**Which of the crystals that contain gold has the wanted mean nearest-neighbour distance**

Which of 10 crystals that contain gold has a mean nearest-neighbour distance of 2.8549 Å, within 0.0300 Å? The mean nearest-neighbour distance is calculated for one candidate at a time, with MACE-MPA-0 in MACE.

For every candidate, the mean atomic mass is already available:

```
candidate,structure,mean atomic mass (u)
AlAu2,I4/mmm,140
MnAuP,P-62m,94
Mg3Au,P6_3/mmc,67
AuHO,Fddd,71
LaAl7Au3,R-3c,84
Ni2AuIr,Pmmm,127
SrAu2SnO4,P-3m1,83
MgAuPb8,C222,188
In2Ni3Au,P6/mmm,100
AlGa3Au4O8,P-3m1,72
```

We choose by mean atomic mass. For crystals that contain gold, a higher mean atomic mass has mostly gone with a larger mean nearest-neighbour distance.

Start with AlGa3Au4O8. The result is 2.0381 Å. This is too low, so we need a higher mean atomic mass. AlAu2 has 140 u. Its result is 2.7695 Å. The value is too low. A higher mean atomic mass should help, so we try MgAuPb8 (188 u). It gives 3.0031 Å. Step back over the results. The rule and the values so far bound the mean atomic mass from 140 u to 188 u. No untried candidate fits inside these bounds. Best value reached: 2.7695 Å, for AlAu2. Runs made in total: three runs.